This entry looks for the strain along [100] under uniaxial stress at which BaSrCu2O4 (Amm2) has a volume per atom of 16.11 Å³, within 0.01 Å³. The runs use PBE in GPAW 26.7.0. Only -1.6, -0.8, 0, +0.8 and +1.6 % can be used as settings.

The first run, at 0 %, gives 16.04 Å³. So far the result is too low. Since stretching a crystal usually gives it more volume, the search moves to +1.6 %. The value there is 16.18 Å³. The last two points, joined by a straight line, meet the target at about +0.80 %. The closest setting on offer is +0.8 %. There the value is 16.11 Å³. The result meets the target within the tolerance. No further runs are needed.